We have 12 crystals that contain barium and want one with a formation energy of -2.6575 eV/atom, give or take 0.1000 eV/atom. The formation energy is obtained from PBE calculations in VASP, for one candidate after another. Earlier calculations give the following values of volume per atom for the candidates.

| candidate | structure | volume per atom (Å³) |
|---|---|---|
| BaCo2AsPO8 | R3 | 13.06 |
| Ba2TaFeO6 | Fm-3m | 13.70 |
| Ba3CdFe2O6 | C2/m | 16.37 |
| Ba2Zr2N3F3 | P4mm | 17.56 |
| BaSrHf2O6 | Cmcm | 14.34 |
| BaMn2CdO6 | P-6m2 | 13.09 |
| Ba3Ti2RuO9 | P4/mmm | 13.00 |
| BaMn3Sn6 | Cmcm | 23.88 |
| BaCaCu2O4 | Amm2 | 15.29 |
| K2Ba3SrCa2 | R3m | 58.63 |
| Ba2VInO6 | P4/mmm | 14.15 |
| BaSm2FeS5 | I4/mcm | 22.78 |

Among crystals that contain barium, a larger volume per atom has mostly gone together with a higher formation energy in earlier results, and we use this to choose.

1. The first candidate is Ba2Zr2N3F3, with a formation energy of -2.1608 eV/atom.
2. Too high. The next candidate, BaCo2AsPO8, has a smaller volume per atom (13.06 Å³) and gives -1.7421 eV/atom.
3. Contrary to the rule of thumb, BaCo2AsPO8 takes us further from the target. The volume per atom is clearly not the only factor, and the search goes on. To bring the value down, we pick Ba3Ti2RuO9, whose volume per atom of 13.00 Å³ is smaller. This yields -2.6834 eV/atom.

So this crystal is the answer, matching -2.6575 eV/atom closely enough.